### Matching a wanted volume per atom within a set of crystals of space group Pmc2_1

Which of 13 crystals of space group Pmc2_1 has a volume per atom of 26.07 Å³, within 0.80 Å³? The volume per atom is calculated for one candidate at a time, with PET-OMAD-S+D3(BJ) in UPET. For each candidate, the known mean atomic mass is shown in the table.

| candidate | mean atomic mass (u) |
|---|---|
| TaNbO5 | 51 |
| TaVO5 | 45 |
| ZnCd3Se4 | 90 |
| ZnBeSe2 | 58 |
| Cs2SnPbI6 | 135 |
| GaInN2 | 53 |
| W2SeS3 | 90 |
| AlBN2 | 16 |
| ScGaN2 | 36 |
| GaAlN2 | 31 |
| AlInP2 | 51 |
| InAlSb2 | 96 |
| YGaN2 | 47 |

For crystals of space group Pmc2_1, earlier results link the mean atomic mass and the volume per atom. A higher mean atomic mass mostly means a larger volume per atom. The choice of candidates follows this rule.

AlInP2 is the first candidate. It gives 22.16 Å³. Since the value is too low, we move to a higher mean atomic mass. The candidate is ZnBeSe2 (58 u), which gives 18.86 Å³. ZnBeSe2 does not follow the rule of thumb. Its result lies further from the target, which shows that the mean atomic mass is not all that counts. The search continues. Since the value is too low, we move to a higher mean atomic mass. The candidate is ZnCd3Se4 (90 u), which gives 25.71 Å³. This crystal meets the target. The search took three runs.